Target: band gap of SrCaHf2O6 (P4/mmm) equal to 3.86 eV ± 0.01 eV, varying the pressure. Method: optB88-vdW, run in CP2K 2026.2. Runs can be performed at 0, 2.5, 5 and 10 GPa, and at no other setting.

Starting at 0 GPa, the result is 3.77 eV. With 2.5 GPa, the next run gives 3.80 eV. This setting was chosen because the first run, made at the outermost available setting, gave a value below the target, which leaves settings on one side only. Since the value approached the target without reaching it, the setting is moved further, to 5 GPa, giving 3.82 eV. From the last two runs a linear estimate gives about 10.0 GPa, so the next run is at 10 GPa, the nearest setting to it. It returns 3.86 eV. With this result the target of 3.86 eV is reached within the tolerance, and the search stops.